Out of 9 crystals of four elements, the search looks for one with a maximum zone-centre phonon frequency without LO shift of 305.01 cm⁻¹ ± 20.00 cm⁻¹. Each candidate is calculated in turn with PET-OMAD-S in UPET.

The mean nearest-neighbour distance of each candidate is known from earlier calculations and is listed below.

\begin{tabular}{lrr}
\hline
candidate & structure & mean nearest-neighbour distance (Å) \\
\hline
CdPb3Se3S & R3m & 2.929 \\
TiW2CN2 & Amm2 & 2.149 \\
Zr3Hf3Al6C10 & P-3m1 & 2.129 \\
Hf2Ti2C3N & R3m & 2.198 \\
SrMg2AlIn & I4mm & 2.916 \\
GaAuSnS4 & I-4 & 2.338 \\
Hf6NbC4N3 & R3m & 2.253 \\
YAlGa2N4 & P2/m & 2.116 \\
In2BAsP2 & Imm2 & 2.188 \\
\hline
\end{tabular}

In earlier results for crystals of four elements, the maximum zone-centre phonon frequency without LO shift was mostly lower when the mean nearest-neighbour distance was larger. This tendency is used to select among the candidates.

The first calculation, for CdPb3Se3S, yields 196.93 cm⁻¹.

Since the result is below target, GaAuSnS4 is chosen for its smaller mean nearest-neighbour distance of 2.338 Å. It gives 342.56 cm⁻¹.

As the result exceeds the target, the next candidate should have a larger mean nearest-neighbour distance. SrMg2AlIn, with 2.916 Å, yields 278.50 cm⁻¹.

After three runs, the search is complete and has not found the wanted crystal. The interval from 2.338 Å to 2.916 Å is where its mean nearest-neighbour distance is expected to lie, judging by the results so far and the search rule, yet no remaining candidate falls inside it. The value closest to the aim of 305.01 cm⁻¹ was 278.50 cm⁻¹, obtained for SrMg2AlIn.